For AlGaGeO5 (Pc) we seek the share of Ge replaced by Si that brings its lattice parameter a to 5.6560 Å, allowing a tolerance of 0.0050 Å. The calculations are run with r2SCAN in the unnamed code. The calculations can be carried out only at the following settings: 0, 25, 50, 75 and 100 %.

Starting at 25 %, the result is 5.7322 Å.

This is too high, and a single run cannot tell us which way to go, so a second run is made at 75 %. It gives 5.6748 Å.

Drawing a straight line through the two most recent results, we expect the target near 91 %. We therefore run at 100 %, the closest setting to hand, and obtain 5.6531 Å.

We are within the tolerance, so the search is complete.